The question here is which strain along [0001] under uniaxial stress gives MoN (P6_3mc) a mean nearest-neighbour distance of 2.135 Å, within 0.001 Å. It is answered by a series of PET-OMAD-S calculations in UPET. Calculations are available only at the settings -4.5, -3, -1.5 and 0 %.

The search begins at 0 %, where the result is 2.150 Å. At this stage the value was too high. It is known that stretching a crystal usually moves its atoms apart. The search therefore turned to -3 %, and the result was 2.135 Å. Since this value is within the tolerance of the target value, no further runs are needed.